We are looking among 10 crystals of space group C2/m for one with a maximum zone-centre phonon frequency without LO shift of 203.9 cm⁻¹, give or take 30.0 cm⁻¹. Each candidate is calculated separately with PBEsol in Quantum ESPRESSO 7.5.

We already have the mean atomic mass of each candidate, shown below.

```
candidate   mean atomic mass (u)
Mg3ZnS4                    33.32
AlInO3                     37.96
KHgS                       90.58
SiGe3O8                    31.16
ScAl5N6                    21.99
Na2GaCoO4                  29.83
ScIn2Cu3O6                 46.77
Mg2As2O7                   28.22
NaN3                       16.25
Sr2ZrHfN4                  62.62
```

We can use what is known for crystals of space group C2/m. In earlier results, those with a higher mean atomic mass mostly had a lower maximum zone-centre phonon frequency without LO shift, so that is how we pick.

For ScAl5N6, the first candidate, the maximum zone-centre phonon frequency without LO shift is 754.1 cm⁻¹. Too high. We move to a higher mean atomic mass and take ScIn2Cu3O6, with 46.77 u, which gives 663.8 cm⁻¹. Too high, which points to a higher mean atomic mass. Sr2ZrHfN4, at 62.62 u, gives 595.8 cm⁻¹. Since that is too high, we choose KHgS, with a higher mean atomic mass of 90.58 u, and obtain 218.7 cm⁻¹. So this crystal is the one we were looking for.